For HfO2 (P4_2/nmc), the share of Hf replaced by Zr giving a band gap of 4.76 eV within 0.03 eV is sought by calculation (MS0, VASP). Only the following settings are open for runs: 0, 25, 50, 75 and 100 %.

Initial setting 50 %. Result: 4.86 eV.

Too high. One run does not show which way to go, so a second run at 25 %: 5.00 eV.

From a linear estimate through the last two points, the target lies at about 68 %. The nearest setting available is 75 %, which gives 4.76 eV.

That meets the target 4.76 eV within tolerance. Search stopped after three runs.